The runs below search for the strain along [100] under uniaxial stress that gives Mn6ZnSnC2 (P4/mmm) a density of states near the Fermi level of 0.90 states/eV per atom, allowing 0.01 states/eV per atom either way. They were done with PBEsol in GPAW 26.7.0. The data set contains runs for 0, +1.2, +2.4 and +3.6 %, and for no other settings.

The first setting tried is +2.4 %, and the result is 0.84 states/eV per atom.

That is too low, but one result alone does not tell which way to move. So the next run is at +3.6 %, which gives 0.89 states/eV per atom.

That lies close enough to the target of 0.90 states/eV per atom, so no further runs are needed.